The task is to find the biaxial strain in the (001) plane at which the volume per atom of C (diamond) reaches 5.50 Å³, within 0.01 Å³. We answer this with PBE+D4 calculations in the unnamed plane-wave code. You can pick from -1.5, -1, -0.5 and 0 %, and no other settings are possible for the runs.

We start at 0 % and get 5.63 Å³. A value that is too high has to be corrected, and because stretching a crystal usually gives it more volume, the correction means going to -0.5 %. That run gives 5.58 Å³. A straight line through the last two runs reaches the target at about -1.30 %. The nearest setting available is -1.5 %, which gives 5.48 Å³. The runs at -1.5 % and -0.5 % bracket the target. We go to -1 %, between them, and get 5.53 Å³. Between -1.5 % and -1 % there is no further setting to try, and neither of them lands within the tolerance of the target. Of the two, -1.5 % comes closest with 5.48 Å³. If we draw a straight line between the results, 5.50 Å³ is reached at about -1.30 %.